We ask at which biaxial strain in the (110) plane the minimum direct gap of HfSi2GeO8 (I-4m2) reaches 3.137 eV, within 0.020 eV. We answer this with HSE06@PBE calculations in GPAW. We used structures relaxed previously with PBEsol. Calculations are available only at -1, 0, +1 and +2 %.

The first run, at 0 %, gives 3.268 eV. The result lies above the target. A second run at -1 % is needed to find the direction. It yields 3.400 eV. Fitting a straight line to the last two points gives roughly +1.0 %. The nearest setting we can use is +1 %. It returns 3.123 eV. This is within the tolerance, so no further run is needed.